For HfOs2 (P6_3/mmc), we look for the strain along [11-20] under uniaxial stress that brings the volume per atom to 16.734 Å³, to within 0.007 Å³, using PBE calculations in the unnamed code. The available settings are limited to -0.75, 0, +0.75 and +1.5 %.

First up is 0 %, giving 16.781 Å³. The current value is too high. It is known that stretching a crystal usually gives it more volume, so -0.75 % is the sensible next setting. It gives 16.739 Å³. That falls within tolerance, which finishes the search in two runs.